For ZnTe (zinc blende), where does the mean nearest-neighbour distance hit 2.77 Å, to within 0.01 Å, as we vary the share of Zn replaced by Hg? We find out with PBE in ABINIT 10.8.3. We're limited here, because the only settings available for a run are 0, 25, 50 and 75 %.

Beginning at 0 %, the result is 2.68 Å. An extreme setting was tried first, and its value is too low. The search therefore moves to the remaining side, starting with 25 %, which yields 2.71 Å. Following a straight line through the last two results lands us near 75 %. Running at the closest setting, 75 %, we get 2.77 Å. This lands close enough to 2.77 Å, so we are done after three runs.